# Finding the biaxial strain in the (0001) plane that gives HfSnSe2S2 (P3m1) the wanted density

At which biaxial strain in the (0001) plane does the density of HfSnSe2S2 (P3m1) reach 6.14 g/cm³, within 0.02 g/cm³? I answer this question with PET-MAD-S 1.6+D3(BJ) calculations in UPET. I can only run the calculation at the following settings: -4.5, -3, -1.5 and 0 %.

I begin at 0 %, which gives 5.89 g/cm³.

My result is too low at this point. Since stretching a crystal usually lowers its density, the next setting should be -3 %. It gives 6.15 g/cm³.

This result lies within the tolerance of the target value, so no further run is needed.